Using PET-MAD-S 1.6 in UPET 0.3.1, we calculated the minimum optical phonon frequency for one candidate at a time in order to find which of 10 crystals that contain aluminium reaches 33.5 cm⁻¹ within 4.0 cm⁻¹. Values of bulk modulus for each candidate, taken from earlier calculations, are listed below.

```
candidate   structure  bulk modulus (GPa)
Ti4AlSi3       I4/mmm               127.3
ZnAl7            R-3m                83.7
AlGa4InAs6       P3m1                62.6
Al5Sb2P3          R3m                65.4
AlTlAs2        P4/mmm                48.4
AlGa5P2N4        P3m1               139.2
Al5RhW2        P4/mmm               165.8
TiAl6W           C2/m               127.6
TiAlIrRu         P4mm               198.8
Al3GaSb3P          Cm                55.8
```

In previous work on crystals that contain aluminium, crystals with a higher bulk modulus were found for the most part to have a higher minimum optical phonon frequency. This observation informed the order in which candidates were examined. For the first candidate, TiAlIrRu, the calculation gave 128.7 cm⁻¹. With the result above the target, the search moved to ZnAl7, whose bulk modulus is lower at 83.7 GPa, and obtained 52.2 cm⁻¹. A straight line through the last two results places the target at a bulk modulus of about 55.6 GPa. Of the remaining candidates, Al3GaSb3P (55.8 GPa) comes closest, and it gave 51.3 cm⁻¹. Since the value was too high, AlTlAs2 was calculated next, its bulk modulus of 48.4 GPa being lower. The result was 32.5 cm⁻¹. As the value lies within the tolerance, this is the crystal sought, found after four runs.